### Which of the crystals of space group Fd-3m has the wanted volume per atom

Calculations in the unnamed plane-wave code with PBE give the volume per atom of one candidate at a time. The search covers 15 crystals of space group Fd-3m. The target is 28.4 Å³, within 1.0 Å³.

Known beforehand is the mean atomic mass of each candidate:

| candidate | mean atomic mass (u) |
|---|---|
| RbOs | 138 |
| BeBi | 109 |
| InSe | 97 |
| La | 139 |
| GaCo | 64 |
| Be | 9 |
| GaMo | 83 |
| NaSc | 34 |
| Ge | 73 |
| SnTe | 123 |
| Zn2O3 | 36 |
| CsV | 92 |
| BeS | 21 |
| NaBe | 16 |
| AgW | 146 |

We can use a trend here. Earlier results for crystals of space group Fd-3m show that the volume per atom is mostly larger where the mean atomic mass is higher. This points to the next candidate.

For La, the first candidate, the calculation gives 55.5 Å³. The value is above the target. Next is NaSc, with a lower mean atomic mass of 34 u. It gives 28.8 Å³. Close enough. This is the crystal with a result near 28.4 Å³, and no more candidates are needed.